### Crystals of space group P3m1 screened for a target density

The aim is to identify, among 14 crystals of space group P3m1, one whose density equals 3.0 g/cm³ within 0.2 g/cm³. Each candidate is calculated separately in SevenNet using SevenNet-l3i5. The following table lists the candidates together with their mean atomic mass, which is already known.

| candidate | mean atomic mass (u) |
|---|---|
| TiAl3Pt | 64.8 |
| La5AlO9 | 57.7 |
| CdPbTe2 | 143.7 |
| Si3Ge | 39.2 |
| Mg2TlHgPt2Si2 | 112.5 |
| Cd2Hg2SeS3 | 100.1 |
| LaY2ScO6 | 45.8 |
| B2SbAs | 54.6 |
| TiTaAl2 | 70.7 |
| TiSiSnC | 51.7 |
| BeCd5Se3S3 | 75.3 |
| NiCu2AuSn4 | 107.2 |
| HfSi2CN2 | 45.8 |
| HfTi3O8 | 37.5 |

Among crystals of space group P3m1, earlier results indicate that a higher mean atomic mass mostly goes with a higher density. The choice of candidates follows this trend.

1. Calculated first, CdPbTe2 gives a density of 5.7 g/cm³.
2. That is too high, so the next candidate has a lower mean atomic mass: Cd2Hg2SeS3, at 100.1 u. It gives 6.0 g/cm³.
3. The result for Cd2Hg2SeS3 runs against the expected trend, moving away from the target. The mean atomic mass therefore offers only partial guidance, and the search continues. With the value too high, LaY2ScO6 is chosen next for its lower mean atomic mass of 45.8 u. The calculation returns 5.5 g/cm³.
4. Too high, so HfTi3O8 is tried next, with a lower mean atomic mass of 37.5 u. Its result is 2.4 g/cm³.
5. A straight line through the last two results puts the target at a mean atomic mass of about 39.1 u. Among the remaining candidates, Si3Ge comes nearest, with 39.2 u, and it gives 3.1 g/cm³.

This lies within the tolerance around the target of 3.0 g/cm³, so this crystal is the one sought. The search required five runs.